So we have 12 crystals of space group P-3m1 to pick from. Target minimum direct gap: 1.053 eV, tolerance 0.070 eV. Calculations are rev-vdW-DF2 in Quantum ESPRESSO, one crystal at a time.

The table below shows the mean nearest-neighbour distance for each candidate. We have these from earlier calculations.

| candidate | mean nearest-neighbour distance (Å) |
|---|---|
| Al2SeS | 2.396 |
| ZrHfS4 | 2.558 |
| Mg2H2O3 | 1.450 |
| NiO2 | 1.877 |
| CdGe2Br6 | 2.821 |
| Sr2Bi2Se5 | 2.998 |
| Ga2SeS | 2.415 |
| WSeS | 2.460 |
| In2SeS | 2.606 |
| Sc2GeSb2S7 | 2.634 |
| SiP | 2.284 |
| BTe | 1.996 |

In crystals of space group P-3m1, earlier results link the two the other way round. A larger mean nearest-neighbour distance mostly means a smaller minimum direct gap. We let that steer the choice.

For Sr2Bi2Se5, the minimum direct gap is 0.601 eV. That's our starting point. That's below the target. We go for a smaller mean nearest-neighbour distance: Sc2GeSb2S7, with 2.634 Å. Result: 0.744 eV. Draw a straight line through the last two results. Target at a mean nearest-neighbour distance of about 1.847 Å. So we take NiO2, whose mean nearest-neighbour distance is 1.877 Å. That gives 1.038 eV. So this is the crystal we were looking for.